# Tuning the density of MgZnCdS3 (P3m1) by biaxial strain in the (0001) plane

The aim is to find the biaxial strain in the (0001) plane that brings the density of MgZnCdS3 (P3m1) to 3.64 g/cm³, within 0.01 g/cm³. Each run is a PBE calculation in VASP 6.6.1. For reference, the available settings are -1.2, 0, +1.2 and +2.4 %, and no others.

We begin at 0 %, which gives 3.58 g/cm³.

So far the result is too low, and stretching a crystal usually lowers its density. The search therefore continues with -1.2 %, and the value becomes 3.64 g/cm³. That is close enough to the target of 3.64 g/cm³, and the search stops here.